The aim was to find the share of Ge replaced by Hf at which the band gap of Ge3SnO8 (P2) came to 2.413 eV, within 0.100 eV. The runs used r2SCAN+rVV10 in VASP. The atomic positions and cells came from an earlier relaxation with r2SCAN. Only a fixed set of settings was available for the simulations: 0, 33.3, 66.7 and 100 %.

At 66.7 %, the starting point, the result was 3.692 eV. That was too high, and a single run could not show which way to go, so a second run followed at 33.3 %. It gave 3.018 eV. Drawing a straight line through the two latest results suggested about 3 %. The nearest setting, 0 %, gave 2.385 eV. The value was within the tolerance of the target, which ended the search after three runs.